Below, the pressure is varied for Ti (P6/mmm) until its lattice parameter a lies within 0.0070 Å of 4.4386 Å. The calculations were done in UPET with PET-OMAD-S. Keep in mind that runs exist for 0, 3, 6 and 12 GPa only.

The first run, at 0 GPa, gives 4.5170 Å.

At this point the result is too high. It is known that pressure usually shortens the lattice parameters. The search therefore continues with 6 GPa, and the value becomes 4.4426 Å.

The result lies within the tolerance, and no further runs are needed.